# Finding the thickness of a film with (10-10) faces that gives GaAs (wurtzite) a set ionisation energy

GPAW calculations with RPBE+D3 guide the search. The target is an ionisation energy of 5.13 eV for GaAs (wurtzite), within 0.02 eV. We vary the thickness of a film with (10-10) faces. The crystal structures come from an earlier relaxation with r2SCAN. Only a fixed set of settings is available: 3.4, 6.9, 10.3 and 13.7 Å.

The search starts at 6.9 Å, with a result of 4.80 eV.

The value is too low. One run does not show which way to go, so we try 13.7 Å. It gives 4.69 eV.

This moves away from the target. So the next run uses 3.4 Å, in the opposite direction. It yields 5.12 eV.

At 3.4 Å we get 5.12 eV. That meets the target, after three runs in total.